Which of the crystals that contain tin has the wanted maximum zone-centre phonon frequency without LO shift

Goal: a maximum zone-centre phonon frequency without LO shift of 199 cm⁻¹, with a tolerance of 30 cm⁻¹. Candidates: 15 crystals that contain tin. Method: PBEsol in the unnamed code, one crystal per run. Earlier calculations give the bulk modulus of each candidate:

| candidate | bulk modulus (GPa) |
|---|---|
| Ag5Sn (R32) | 108.27 |
| Cd2SnS3 (P-3m1) | 75.61 |
| Cu4AuSn (F-43m) | 138.62 |
| AgAu2Sn3 (R-3c) | 85.39 |
| Al4SnO8 (C2/m) | 167.67 |
| ZnAg2SnS4 (Pmn2_1) | 64.62 |
| ZnCdSn2O4 (P4/mmm) | 125.37 |
| Si4GeSnN8 (Pm) | 198.65 |
| Hf2GeSnO8 (Immm) | 211.89 |
| Hf2SnPbO6 (P4/mmm) | 176.53 |
| CdSn5Se6 (C2/m) | 55.94 |
| AuPtSn8 (C222) | 66.46 |
| CoNiSn2 (P4/mmm) | 137.43 |
| Mn3Ge2Sn (P6/mmm) | 143.07 |
| MgSn2Bi2 (R-3m) | 43.49 |

Earlier results for crystals that contain tin show that a higher bulk modulus mostly goes with a higher maximum zone-centre phonon frequency without LO shift. This guides the choice.

To begin, Mn3Ge2Sn was calculated. It gives 317 cm⁻¹.

To bring the value down, the next candidate has a lower bulk modulus: ZnCdSn2O4 (125.37 GPa). It returns 274 cm⁻¹.

A straight line through the last two results puts the target at a bulk modulus of about 94.50 GPa. Closest among those left is AgAu2Sn3 (85.39 GPa), which gives 182 cm⁻¹.

That matches 199 cm⁻¹ within the tolerance, so this is the crystal.